## Finding the right biaxial strain in the (001) plane for a chosen volume per atom in Hf2Ti3C2N3 (Imm2)

For Hf2Ti3C2N3 (Imm2), the aim is a volume per atom of 10.88 Å³, within 0.03 Å³. The question is what biaxial strain in the (001) plane gets there, and PBE calculations in Quantum ESPRESSO 7.5 answer it. Not every setting is open to calculation. Runs can be carried out at -1, 0, +1 and +2 % only.

A first calculation is made at +1 %. It returns 10.98 Å³. The result so far is too high, and physics points the way: stretching a crystal usually gives it more volume. Moving accordingly to 0 % gives 10.81 Å³. The two neighbouring settings 0 % and +1 % straddle the target of 10.88 Å³, but neither result is close enough to count. The smaller miss belongs to 0 %, with 10.81 Å³. Joining the two results with a straight line puts the target at about +0.4 %.